The aim is to find which of 13 crystals with the half-Heusler structure has a volume per atom of 17.55 Å³, to within 0.40 Å³. The volume per atom is calculated for one candidate at a time with CHGNet 0.3.0 in the chgnet package. For each candidate, the mean atomic mass is known in advance:

| candidate | mean atomic mass (u) |
|---|---|
| MnNiSb | 78.5 |
| MoSO | 48.0 |
| TaFeSb | 119.5 |
| MnCuSb | 80.1 |
| GdPtBi | 187.1 |
| TiPtSn | 120.6 |
| MnPtSb | 123.9 |
| ScPtSb | 120.6 |
| ScPdSb | 91.0 |
| ScNiSb | 75.1 |
| LaPtBi | 181.0 |
| ZrCoBi | 119.7 |
| ScNiP | 44.9 |

Candidates are picked using a trend seen in earlier results for crystals with the half-Heusler structure, where a higher mean atomic mass mostly goes with a larger volume per atom. Starting with LaPtBi, the result is 28.19 Å³. The value is above the target. The next candidate has a lower mean atomic mass: MoSO, at 48.0 u, which gives 14.37 Å³. Drawing a straight line through the two latest results gives a mean atomic mass of about 78.6 u. MnNiSb, with 78.5 u, is the nearest of those remaining and gives 17.31 Å³. With this result the crystal sought has been found, and the search ends.